# Selecting from films with (001) faces by band gap

From a set of 15 films with (001) faces, a crystal with a band gap of 3.8 eV, within 0.2 eV, is to be found. For this, r2SCAN+D3(BJ) calculations in the unnamed code are carried out on one candidate after another.

The mean nearest-neighbour distance of each candidate is known from earlier calculations and is listed below.

| candidate | crystal structure | film | mean nearest-neighbour distance (Å) |
|---|---|---|---|
| TaAlSi(001) | – | 8 Å, Al at the surface | 2.664 |
| Ag2SeO4(001) | Fddd | 6.3 Å | 1.860 |
| W2MoSi6(001) | C222 | 13.2 Å | 2.491 |
| RuP3(001) | P-1 | 3.6 Å | 2.229 |
| HfO2(001) | P2_1/c | 5.2 Å | 1.976 |
| BaTiS4(001) | C2/c | 13.9 Å | 2.315 |
| SnO2(001) | rutile | 9.7 Å | 1.997 |
| Sr5TeSe4(001) | I4/m | 9.4 Å | 3.103 |
| Na2Be2O3(001) | P2_1/c | 12.3 Å | 1.774 |
| CO2(001) | P4_12_12 | 8.5 Å | 1.324 |
| TiSi2(001) | Fddd | 10.6 Å | 2.510 |
| TaSi2(001) | – | 8 Å, Si at the surface | 2.535 |
| Li9Bi2Sb(001) | Immm | 14.0 Å | 2.748 |
| SrSi2(001) | P4_132 | 4.9 Å | 2.607 |
| TaSiGe(001) | – | 8 Å, Ge at the surface | 2.645 |

The choice of the next candidate is guided by earlier results for films with (001) faces, in which a larger mean nearest-neighbour distance is mostly accompanied by a smaller band gap.

For Li9Bi2Sb(001), the first candidate, the result is 1.2 eV. To bring the result up, a candidate with a smaller mean nearest-neighbour distance is needed. The next calculation is for SnO2(001), with a mean nearest-neighbour distance of 1.997 Å, and gives 1.3 eV. Since the value falls short of the target, the next candidate should have a smaller mean nearest-neighbour distance. The calculation for CO2(001), whose mean nearest-neighbour distance is 1.324 Å, gives 6.3 eV. From the last two results, a straight line gives a mean nearest-neighbour distance of about 1.661 Å as the estimate for the target. The candidate closest to it among those remaining is Na2Be2O3(001) (1.774 Å), for which the calculation gives 3.7 eV. With this result inside the tolerance, the search identifies this crystal as the one sought.